Cobalt vacancies in crystals that contain cobalt with a given defect formation energy

Which of 8 cobalt vacancies in crystals that contain cobalt has a defect formation energy of 1.383 eV, within 0.030 eV? The defect formation energy is calculated for one candidate at a time with PBE in Quantum ESPRESSO.

Earlier calculations provide the outward shift of the neighbours for every candidate, as shown below.

\begin{tabular}{lrrr}
\hline
candidate & crystal structure & defect & mean outward shift of neighbours (Å) \\
\hline
Co & I4/mmm & Co vacancy, +2.4\% biaxial strain in the (001) plane, cell of 26 atoms & 0.00 \\
Sr2Co2O5 & P4/mmm & Co vacancy (14-fold site), cell of 35 atoms & 0.19 \\
Al3Co & P4/mmm & Co vacancy, cell of 31 atoms & -0.03 \\
CoNiCu & P3m1 & Co vacancy, cell of 26 atoms & -0.02 \\
CoSi & P2\_13 & Co vacancy, cell of 31 atoms & -0.04 \\
Nb4CoP & P4/mcc & Co vacancy, cell of 23 atoms & -0.02 \\
ScCo2 & cubic Laves & Co vacancy, cell of 23 atoms & -0.02 \\
Co3Sn2S2 & R-3m & Co vacancy, cell of 27 atoms & -0.17 \\
\hline
\end{tabular}

The choice is guided by earlier results for cobalt vacancies in crystals that contain cobalt, in which the defect formation energy is mostly higher where the outward shift of the neighbours is larger.

Calculation begins with the Co vacancy in Sr2Co2O5, whose defect formation energy is 2.248 eV.

To lower the result, the Co vacancy in Co, with a smaller outward shift of the neighbours of 0.00 Å, is calculated next: 1.850 eV.

The value is too high. The Co vacancy in CoSi is calculated next, because its outward shift of the neighbours of −0.04 Å is smaller. The result is 1.410 eV.

This crystal is therefore the one sought, and the search ends.